### Finding the strain along [11-20] under uniaxial stress at which AlGa3O6 (R3) attains a chosen band gap

At what strain along [11-20] under uniaxial stress does AlGa3O6 (R3) reach a band gap of 3.248 eV, within 0.020 eV? I addressed this with a series of PBEsol calculations in VASP 6.6.1. Calculations can be carried out only at the following settings: 0, +1.2, +2.4 and +3.6 %.

The first run, at +1.2 %, gave 3.215 eV. The result is too low, but one point cannot show the direction of change, so I added a run at 0 %. This gave 3.295 eV. Neither 0 % nor +1.2 % brought the result within the tolerance, although these adjacent settings bracket the target of 3.248 eV. The best of the two is +1.2 %, at 3.215 eV. By linear interpolation, the target would be met at approximately +0.7 %.